**Matching a required transverse speed of sound within crystals that contain palladium**

The search covers 13 crystals that contain palladium and seeks a transverse speed of sound of 3.249 km/s, within 0.030 km/s. The transverse speed of sound of each candidate is calculated separately with PET-OMat-S in UPET 0.3.1. The table below lists the mean nearest-neighbour distance of every candidate, taken from earlier calculations.

| candidate | structure | mean nearest-neighbour distance (Å) |
|---|---|---|
| Ni2PdPt2 | Cm | 2.635 |
| In2Ni3Pd3Sb2 | Pmm2 | 2.614 |
| FeNiPdPt | R3m | 2.559 |
| Co3Ni3Pd4 | Cm | 2.514 |
| NiPd2RuGe2 | P-4m2 | 2.448 |
| Sr2PdPt3 | R-3m | 2.945 |
| CrPd4 | I4/m | 2.750 |
| NiPdIrRuSi8 | P2/m | 2.411 |
| Ti4Pd7Ge6 | Im-3m | 2.624 |
| PdAs2O6 | P-31m | 1.914 |
| Ni5Pd3Si2Ge6 | Pm | 2.402 |
| Au3Pd | Cu3Au type | 2.898 |
| Fe5Co2PdPt2 | P4/mmm | 2.570 |

For crystals that contain palladium, earlier results indicate that the mean nearest-neighbour distance and the transverse speed of sound mostly move in opposite directions: a larger mean nearest-neighbour distance tends to accompany a smaller value of transverse speed of sound. The choice of candidates follows this.

Starting with Ni2PdPt2, the transverse speed of sound is found to be 2.144 km/s. To raise the value, the next candidate is PdAs2O6, with a smaller mean nearest-neighbour distance of 1.914 Å. Its result is 3.255 km/s. The crystal therefore meets the requirement, and no further candidate is examined.